## Adjustment of strain along [111] under uniaxial stress to reach a chosen Fermi velocity for FeO (rock salt)

This section determines the strain along [111] under uniaxial stress at which the Fermi velocity of FeO (rock salt) reaches 2.937 ×10⁵ m/s, within 0.020 ×10⁵ m/s. The answer is obtained from PBE calculations in CP2K. The available runs are restricted to the settings 0, +1.5, +3 and +4.5 %.

The search starts at +1.5 %, where the result is 2.970 ×10⁵ m/s. As the value is too high and its dependence on the setting is not yet known, the next run is placed at 0 %. It gives 3.043 ×10⁵ m/s. The direction of the last step was wrong. A run at +3 %, on the other side, gives 2.877 ×10⁵ m/s. The results for +1.5 % and +3 % enclose the target of 2.937 ×10⁵ m/s, but both miss it by more than the tolerance, and no other setting lies between them. The best available result is 2.970 ×10⁵ m/s, for +1.5 %. A linear estimate puts the target at about +2.0 %.